Wanted is the pressure at which the mean nearest-neighbour distance of NaBr (rock salt) comes to 2.8722 Å, give or take 0.0030 Å. The answer comes from calculations with PBEsol+D3(BJ) in Quantum ESPRESSO 7.5. The available settings are limited to 0, 0.5, 1, 1.5 and 2 GPa.

The first run, at 2 GPa, gives 2.8423 Å. So far the value is too low. It is known that pressure usually brings the atoms closer together. This points to 1.5 GPa as the next setting. The result is 2.8566 Å.

A straight line through the last two runs reaches the target near 0.95 GPa. The nearest available setting is 1 GPa, which gives 2.8712 Å. This lies within the tolerance. The search ends after three runs.

Each run above appears in the table below. The rows follow the order of the runs.

```
pressure (GPa)	mean nearest-neighbour distance (Å)
2	2.8423
1.5	2.8566
1	2.8712
```